**The number of layers at which PbBr2 (Cmce) reaches a given electron affinity**

At what number of layers does the electron affinity of PbBr2 (Cmce) come to 4.155 eV, within 0.005 eV? This is answered by calculations with r2SCAN, carried out in VASP. All crystal structures in this set come from an earlier relaxation with rev-vdW-DF2. The data set contains runs for 1, 2, 3 and 4 layers, and for no other settings.

The first setting tried is 1 layer, and the result is 4.062 eV. The search started at one end of the available settings. That first value is too low, so the remaining candidates all lie on one side, and 2 layers comes next. Its result is 4.124 eV. Moving further in the same direction, the run at 3 layers gives 4.152 eV. This meets the target of 4.155 eV within the tolerance. The search took three runs in total.